## Pressure as a control on the maximum zone-centre phonon frequency without LO shift of SiGe (P3m1)

The target is a maximum zone-centre phonon frequency without LO shift of 515.4 cm⁻¹ for SiGe (P3m1), within 2.0 cm⁻¹. We calculate with Tersoff in LAMMPS to locate the pressure that gives it. Runs are available at 0, 1, 2 and 4 GPa and at no other setting.

The search begins at 4 GPa, which gives 538.1 cm⁻¹. With the first run at an end setting already too high, the search continues in the one direction left open. It tries 2 GPa and obtains 523.0 cm⁻¹. Drawing a straight line through the last two results places the target near 1.0 GPa. We take 1 GPa, the nearest setting we can use, and obtain 515.0 cm⁻¹. The value is close enough to the target, so the search concludes after three runs.